Which of the chlorine-doped crystals has the wanted change in volume per atom

Here the question is which of 13 chlorine-doped crystals gives a change in volume per atom of 4.60 %. A deviation of 0.20 % is allowed. The change in volume per atom is calculated candidate by candidate, using r2SCAN in VASP 6.6.1.

Earlier calculations give the distance to the site's neighbours of each candidate. The table lists them.

<table>
<tr><th>candidate</th><th>crystal structure</th><th>defect</th><th>mean distance to neighbours (Å)</th></tr>
<tr><td>ZrHf2C3</td><td>P-3m1</td><td>Cl-doped, cell of 24 atoms</td><td>2.5214</td></tr>
<tr><td>MoP</td><td>WC type</td><td>Cl-doped, cell of 36 atoms</td><td>2.5026</td></tr>
<tr><td>PtS</td><td>P4_2/mmc</td><td>Cl-doped, cell of 32 atoms</td><td>2.4187</td></tr>
<tr><td>TiWC2</td><td>R-3m</td><td>Cl-doped, cell of 52 atoms</td><td>2.4843</td></tr>
<tr><td>TiMoP2</td><td>Imm2</td><td>Cl-doped, cell of 36 atoms</td><td>2.5374</td></tr>
<tr><td>Rb2MoO4</td><td>C2/m</td><td>Cl-doped, cell of 28 atoms</td><td>2.3754</td></tr>
<tr><td>MgZnTe2</td><td>P-4m2</td><td>Cl-doped, cell of 32 atoms</td><td>2.8272</td></tr>
<tr><td>In2TeSe</td><td>R-3m</td><td>Cl-doped, cell of 28 atoms</td><td>3.1098</td></tr>
<tr><td>Zr3TiC4</td><td>Pm-3m</td><td>Cl-doped, cell of 32 atoms</td><td>2.4856</td></tr>
<tr><td>Zr3TiN4</td><td>P4/mmm</td><td>Cl-doped, cell of 32 atoms</td><td>2.5016</td></tr>
<tr><td>Pb4Se3S</td><td>P4/mmm</td><td>Cl-doped, cell of 32 atoms</td><td>3.1728</td></tr>
<tr><td>MnO</td><td>R-3m</td><td>Cl-doped, cell of 28 atoms</td><td>2.4892</td></tr>
<tr><td>KNbO3</td><td>Amm2</td><td>Cl-doped, cell of 40 atoms</td><td>2.4999</td></tr>
</table>

The choice is guided by earlier results. In chlorine-doped crystals, the distance to the site's neighbours and the change in volume per atom mostly move in opposite directions. A larger distance to the site's neighbours points to a smaller change in volume per atom. The first calculation is for Cl-doped Zr3TiC4. It gives a change in volume per atom of 2.48 %. The value is too low. The next crystal, Cl-doped Rb2MoO4, has a smaller distance to the site's neighbours: 2.3754 Å. It gives 4.40 %. That is close enough to 4.60 %. So this crystal is the answer. It took two runs.